We search for the biaxial strain in the (001) plane that brings the in-plane stress of CoPd (Pmma) to -13.07 GPa. The tolerance is 1.00 GPa. All runs use LDA in GPAW 26.7.0. We can run at -3, -1.5, +1.5 and +3 %. No other settings are possible.

The first run, at +3 %, gives 10.33 GPa. The current value is too high. The next setting follows from physics, because more stretching needs more tensile stress. We choose -1.5 %. It yields -6.33 GPa. The last two runs, joined by a straight line, hit the target near -3.3 %. The closest available setting is -3 %, which gives -13.21 GPa. This falls within the tolerance of the target value, -13.07 GPa. The search ends after three runs.